For TiSnS4 (Imma), the strain along [001] under uniaxial stress is to be found at which the volume per atom comes to 22.409 Å³ ± 0.009 Å³. Each setting is calculated with PBE in VASP. The possible settings for a run are limited to -1, -0.5, 0, +0.5 and +1 %, so the answer has to be found among these values.

A first calculation at 0 % returns 22.456 Å³. So far the result is too high. It is known that stretching a crystal usually gives it more volume. The search therefore continues with −1 %, and the calculation returns 22.364 Å³.

The last two runs, joined by a straight line, point to roughly −0.51 %. The closest setting that can be used is −0.5 %, and it yields 22.410 Å³. With this the target of 22.409 Å³ is met within the tolerance, and the search is complete.

Each run mentioned above appears once in the table below, in the order of execution.

```
strain (%)  volume per atom (Å³)
0                         22.456
−1                        22.364
−0.5                      22.410
```